The task is to find which of 11 crystals of space group R-3c reaches a band gap of 4.502 eV ±0.200 eV. Candidates are run one by one with HSEsol in VASP. All structures had been relaxed with PBE before these runs. Each candidate's mean atomic mass is known in advance:

| candidate | mean atomic mass (u) |
|---|---|
| Al2O3 | 20 |
| Rb3CuO2 | 59 |
| In2S3 | 65 |
| Ag3BO3 | 55 |
| In2O3 | 56 |
| MnCO3 | 23 |
| Ag3BSe3 | 82 |
| Al2S3 | 30 |
| NdAlO3 | 44 |
| Ga2S3 | 47 |
| YAlO3 | 33 |

Earlier results for crystals of space group R-3c show that a higher mean atomic mass mostly goes with a smaller band gap, which guides the choice here.

The first candidate is Ga2S3, with a band gap of 1.151 eV.

As the value fell short of the target, Al2O3, whose mean atomic mass is lower at 20 u, was calculated next and gave 7.628 eV.

Joining the last two results by a straight line, the target falls at a mean atomic mass of about 33 u. Next is YAlO3, at 33 u: 6.696 eV.

Too high. A higher mean atomic mass should help, so NdAlO3 (44 u) comes next and yields 5.000 eV.

Short answer: no hit. If the results so far and the search rule hold, the wanted crystal should have its mean atomic mass between 44 u and 47 u, and the untried candidates all lie outside that range. Closest result: NdAlO3 with 5.000 eV.